Candidates among crystals that contain zirconium for a specified mean nearest-neighbour distance

Using TPSS in VASP, I calculate the mean nearest-neighbour distance of one candidate at a time, looking among 8 crystals that contain zirconium for a value of 2.740 Å within 0.006 Å.

Below, I list the known mean atomic mass of every candidate.

| candidate | structure | mean atomic mass (u) |
|---|---|---|
| ZrTiO4 | P-4m2 | 34 |
| ZrSe | rock salt | 85 |
| K2ZrWO6 | P4/mmm | 45 |
| Ba2ZrPbO6 | Fm-3m | 67 |
| Zr3Hf2O10 | R-3m | 53 |
| Ca2ZrTiO6 | Fm-3m | 32 |
| ZrHfTi2N4 | P4/mmm | 53 |
| ZrVN2 | P-6m2 | 43 |

Among crystals that contain zirconium, a higher mean atomic mass has mostly gone with a larger mean nearest-neighbour distance in earlier results. This guides which candidate I try next.

First, ZrHfTi2N4: 2.198 Å.

That is too low, so I turn to a crystal with a higher mean atomic mass: ZrSe, at 85 u. It gives 2.738 Å.

This crystal meets the target, which ends the search after two runs.